In this exercise we search among 10 films with (001) faces that contain oxygen for one whose ionisation energy is 8.035 eV within 0.200 eV. Each candidate is calculated in turn with HSE06@PBE in GPAW 26.7.0. We start from structures that had already been relaxed with PBE. The table below lists, for each candidate, the band gap obtained in earlier calculations.

```
candidate,crystal structure,film,band gap (eV)
Sr2ZrHfO6(001),P2_1/c,5.9 Å,4.653
Al2O3(001),C2/m,5.5 Å,4.740
Ba2SnO4(001),I4/mmm,20.2 Å,3.785
Ga2Ge2O7(001),C2/c,9.3 Å,4.502
Hf2Ge3O10(001),–,"7 Å, Hf at the surface",3.016
AlPO4(001),P2_1,4.5 Å,7.358
ZnWO4(001),P2/c,5.0 Å,5.736
Ba2HfO4(001),I4/mmm,20.3 Å,4.002
NbInO4(001),P2/c,7.8 Å,4.275
Ag2SO4(001),Fddd,15.3 Å,2.923
```

Earlier results give a useful hint here. For films with (001) faces that contain oxygen, a larger band gap mostly goes together with a higher ionisation energy, so we can use the band gap of each candidate to guide the choice. For Sr2ZrHfO6(001), our first candidate, the result is 6.196 eV. We are below the target and therefore move to a larger band gap. For ZnWO4(001), at 5.736 eV, we find 9.103 eV. We are above the target and therefore move to a smaller band gap. For Al2O3(001), at 4.740 eV, we find 7.896 eV. We have therefore found the crystal we were looking for, after three runs in total.